# Finding the pressure that gives Ga2In3As2P3 (R3m) a chosen change in volume per atom

The goal is to find the pressure that gives Ga2In3As2P3 (R3m) a change in volume per atom of -4.6 %, within 0.2 %. Calculations with PBE in CP2K 2026.2 are used for this. Runs are possible only at the following settings: 1, 2, 3 and 4 GPa.

The search begins at 1 GPa. Here the result is -1.6 %. A value above the target at the end of the range leaves only one direction open. The run with 2 GPa comes next and gives -3.1 %. Following a straight line through the last two points, the target lies near 3.0 GPa. The next run is therefore at 3 GPa. It gives -4.5 %. The result matches -4.6 % within the tolerance. So the search stops after three runs.